# Setting the share of Si replaced by In to reach a wanted lattice parameter b for TiTaSi2Ge2 (C2)

Here is a search problem. For TiTaSi2Ge2 (C2), at which share of Si replaced by In does the lattice parameter b come to 8.417 Å within 0.007 Å? The runs use PBEsol in VASP 6.6.1. For this exercise, a calculation can be done at 0, 8.33, 12.5 and 25 %, but not in between or beyond these values.

As a starting point we take 25 %, which gives 8.551 Å. We began at one end of the range and got a value above the target. The search can only continue in one direction now. Trying 8.33 % gives 8.459 Å. A linear estimate from the last two runs puts the target at roughly 0.7 %. The nearest setting we can use is 0 %, which gives 8.419 Å. This meets the target of 8.417 Å within the tolerance, which took three runs in all.

The table below lists every run described above, in the order in which it was made.

| share replaced (%) | b (Å) |
|---|---|
| 25 | 8.551 |
| 8.33 | 8.459 |
| 0 | 8.419 |